Volume per atom of Sn4PbSe5 (I4/mmm) tuned by strain along [100] under uniaxial stress

Goal: a volume per atom of 27.779 Å³ (within 0.009 Å³) for Sn4PbSe5 (I4/mmm), to be reached by adjusting the strain along [100] under uniaxial stress. All runs used vdW-DF-C09 in SIESTA. Only the settings 0, +0.75, +1.5 and +2.25 % were available for runs.

Started at 0 %. Result: 27.634 Å³.
Since the value was too low and stretching a crystal usually gives it more volume, the setting was moved to +0.75 %. That run gave 27.703 Å³.
Fitting a straight line to the last two runs gave about +1.58 %. The closest setting on hand, +1.5 %, was run next and gave 27.761 Å³.
Still short of the target after a step in the right direction, so the setting was moved on to +2.25 %. Result: 27.805 Å³.
Between the neighbouring settings +1.5 % and +2.25 % the result crossed the target, 27.779 Å³, but neither run landed within the tolerance. Best result: +1.5 %, giving 27.761 Å³. A straight-line estimate placed the target near +1.81 %.